Which of 14 crystals that contain zirconium has a band gap of 1.2 eV, within 0.2 eV? We calculate the band gap one candidate at a time with HSEsol in VASP 6.6.1. Before these calculations, the crystal structures were relaxed with PBE.

Known values of mean atomic mass for all candidates:

| candidate | structure | mean atomic mass (u) |
|---|---|---|
| BaZrS3 | P6_3/mmc | 65 |
| ZrSnO4 | Cmmm | 46 |
| SrZrFe2O6 | R32 | 39 |
| ZrCoSb | half-Heusler | 91 |
| ZrSnTe | P4/nmm | 113 |
| SrZrAl2O6 | Imm2 | 33 |
| Li2ZrWO6 | R3 | 38 |
| Ba2ZrSnO6 | Fm-3m | 58 |
| BaSrZrTiO6 | Pmmm | 46 |
| Zr3TiO8 | Amm2 | 37 |
| Zr2TiSnO8 | I-4m2 | 40 |
| PbZrO3 | P4mm | 69 |
| ZrHf3O8 | C222 | 63 |
| ZrO2 | Pca2_1 | 41 |

For crystals that contain zirconium, earlier results mostly pair a higher mean atomic mass with a smaller band gap. Candidates are picked with this in mind.

1. Starting from Li2ZrWO6, the calculated band gap is 4.4 eV.
2. The value lies above the target. Next is PbZrO3, whose mean atomic mass of 69 u is higher, and it gives 3.1 eV.
3. With the result too high, we turn to ZrCoSb, which has a higher mean atomic mass (91 u). Result: 1.6 eV.
4. Too high. Moving to a higher mean atomic mass, we try ZrSnTe (113 u) and get 0.0 eV.

Of all the crystals tried in four runs, ZrCoSb came closest, at 1.6 eV. The results and the rule guiding the search point to a mean atomic mass between 91 u and 113 u for the wanted crystal, yet no untried candidate lies in that window, so the search stops without a match.